## Search among crystals that contain calcium for a target band gap

The question was which of 11 crystals that contain calcium has a band gap of 1.856 eV, within 0.200 eV. We calculated the band gap for one candidate at a time with r2SCAN+rVV10 in the unnamed plane-wave code.

The table below lists the formation energy of each candidate, taken from earlier calculations.

| candidate | structure | formation energy (eV/atom) |
|---|---|---|
| Ca5Br8Cl2 | P4/n | -2.549 |
| CaCrO4 | I4_1/amd | -2.564 |
| Ca2ZrTiO6 | P4/mmm | -3.426 |
| Ca3HgO4 | P4/mmm | -2.557 |
| CaCo2O4 | Pmmn | -1.998 |
| CaHfN2 | I4_1/amd | -1.777 |
| SrCaCu2P2 | P-3m1 | -0.982 |
| CaZnSi2O6 | C2/c | -2.926 |
| CaCdSi2O6 | C2/c | -2.847 |
| BaSrCa2Sb2O | I4mm | -1.918 |
| Ca2TaInO6 | P4/mmm | -2.809 |

Earlier results had shown that, for crystals that contain calcium, the formation energy and band gap mostly move in opposite directions, a higher formation energy going with a smaller band gap. This informed the choice.

First calculated was Ca5Br8Cl2, with a band gap of 4.820 eV.

Too high. The next candidate, SrCaCu2P2, had a higher formation energy of -0.982 eV/atom and came out at 0.000 eV.

Joining the last two results by a straight line gave a formation energy of about -1.585 eV/atom. We took CaHfN2, the nearest remaining candidate at -1.777 eV/atom, and got 0.457 eV.

The result fell short of the target, so we went to CaCo2O4, whose formation energy of -1.998 eV/atom is lower. It gave 1.767 eV.

This crystal met 1.856 eV, which ended the search after four runs.